Which of 11 crystals of space group P6_3mc has a band gap of 1.07 eV, within 0.20 eV? We calculate the band gap one candidate at a time with PBEsol in the unnamed code.

Known values of the mean atomic mass for the candidates:

| candidate | mean atomic mass (u) |
|---|---|
| PbI2 | 153.7 |
| LiGeN | 31.2 |
| LiBH4 | 3.6 |
| SnS2 | 60.9 |
| MgS | 28.2 |
| SnCl | 77.1 |
| SrO | 51.8 |
| MgSe | 51.6 |
| LiCoO2 | 24.5 |
| LiBeSb | 45.9 |
| H4NF | 6.2 |

Earlier results for crystals of space group P6_3mc show that a higher mean atomic mass mostly goes with a smaller band gap. This guides the choice.

1. First candidate: MgS, with 3.30 eV.
2. Above target. SnCl has a higher mean atomic mass, 77.1 u, and gives 0.00 eV.
3. A straight line through the last two results puts the target at a mean atomic mass of about 61.2 u. Of the remaining crystals, SnS2 comes nearest (60.9 u). It gives 1.27 eV.

This is the crystal we wanted. We stop here.